Which strain along [110] under uniaxial stress gives BaZrO3 (cubic perovskite) a band gap of 4.95 eV, to within 0.01 eV? This is determined by calculations with HSE06@PBE in GPAW. Geometries were taken from a prior relaxation with PBEsol. The available settings are -2.4, -1.6, -0.8 and 0 %, and runs at any other setting are not possible.

Run 1, at 0 %: 5.05 eV.

Because the first run sat at the edge of the range and its value was too high, the search can only move in one direction. −0.8 % is next and yields 5.00 eV.

From the last two runs, a linear estimate gives roughly −1.60 %. The closest setting that can be used is −1.6 %. It yields 4.95 eV.

This matches the target within tolerance. Three runs in total.